The task here is to pick out, from 12 crystals that contain cadmium, one with a formation energy of -0.75 eV/atom to within 0.08 eV/atom. The formation energy is calculated one crystal after another, using r2SCAN in VASP.

Here is the mean nearest-neighbour distance for each candidate, taken from earlier calculations.

| candidate | mean nearest-neighbour distance (Å) |
|---|---|
| Ga2CdSnO6 (P-6m2) | 2.015 |
| Li3MgCd4 (P-4m2) | 2.881 |
| ZnAl2In2CdO8 (Imm2) | 1.982 |
| TiCd2SiO6 (Fm-3m) | 1.958 |
| Cd6SeS5 (P3m1) | 2.558 |
| CdHg3Te3Se (Cm) | 2.769 |
| CdSnSe2 (R-3m) | 2.903 |
| Cs5Cd2As3 (I4/mmm) | 3.378 |
| CdNi3N (Pm-3m) | 2.070 |
| MgZn2CdO4 (C2) | 1.980 |
| Cd7Pt3 (Im-3m) | 2.777 |
| CdCl2 (Pbcn) | 2.622 |

Past results on crystals that contain cadmium point one way. A larger mean nearest-neighbour distance usually comes with a higher formation energy, and that helps decide what to try. The first run is for CdSnSe2: -0.52 eV/atom. That's too high, so next is a crystal with a smaller mean nearest-neighbour distance: CdHg3Te3Se, at 2.769 Å. It gives -0.30 eV/atom. With CdHg3Te3Se, the result moved off target despite its mean nearest-neighbour distance. The search goes on. Since the value is too high, the next candidate should have a smaller mean nearest-neighbour distance. I take Cd6SeS5 (2.558 Å), which yields -0.79 eV/atom. That is the one. Finished after three runs.